Finding the biaxial strain in the (0001) plane that gives Nb3N2 (R-3m) the wanted density

The density of Nb3N2 (R-3m) depends on the biaxial strain in the (0001) plane. Target: 7.897 g/cm³, tolerance 0.010 g/cm³. Each run is a PET-MAD-S 1.6 calculation in UPET 0.3.1. The run grid is fixed at 0, +1, +2 and +3 %. Points between these settings cannot be run.

First run, at 0 %: 8.106 g/cm³. It is known that stretching a crystal usually lowers its density. The value is too high, so +1 % is the next setting. It gives 8.044 g/cm³. The last two points, joined by a straight line, hit the target near +3.4 %. Next run: +3 %. Result: 7.904 g/cm³. The target was 7.897 g/cm³. This result is within the tolerance, so the search stops.

The runs above are summarized in the table below, oldest first.

\begin{tabular}{lr}
\hline
strain (\%) & density (g/cm³) \\
\hline
0 & 8.106 \\
1 & 8.044 \\
3 & 7.904 \\
\hline
\end{tabular}